**La2WMoN6 (Pmm2) with the pressure varied to match a required density**

We wanted to find the pressure at which the density of La2WMoN6 (Pmm2) came to 8.02 g/cm³, within 0.05 g/cm³, and answered this with SevenNet-0 calculations in SevenNet. Runs could be carried out only at 0, 2.5, 5 and 10 GPa, so the search was restricted to these settings.

The first run, at 0 GPa, gave 7.34 g/cm³. The result so far was too low. Since pressure raises the density, the next run used 5 GPa, which gave 8.13 g/cm³. The results at 0 GPa and 5 GPa enclosed the target, so 2.5 GPa was chosen next. This gave 7.89 g/cm³. We found that the target of 8.02 g/cm³ fell between the results for 2.5 GPa and 5 GPa, which were adjacent settings. Neither was within the tolerance. The best available setting was therefore 5 GPa, with 8.13 g/cm³, and a straight line between the two results suggested about 3.9 GPa.